Calculations with PBEsol in VASP 6.6.1 were used to find the biaxial strain in the (0001) plane at which the Fermi velocity of FeNiPt (P3m1) came to 3.89 ×10⁵ m/s, to within 0.02 ×10⁵ m/s. Runs were available for 0, +1, +2 and +3 %, and only for these.

The search began at 0 %, which gave 4.02 ×10⁵ m/s.

With the first run at the end of the range and its value too high, only one direction was left to search. The run at +2 % followed and returned 3.73 ×10⁵ m/s.

The straight line through the last two points crossed the target at about +0.9 %. At +1 %, the nearest setting, the result was 3.89 ×10⁵ m/s.

The result lay within the tolerance of the target, so no further runs were made.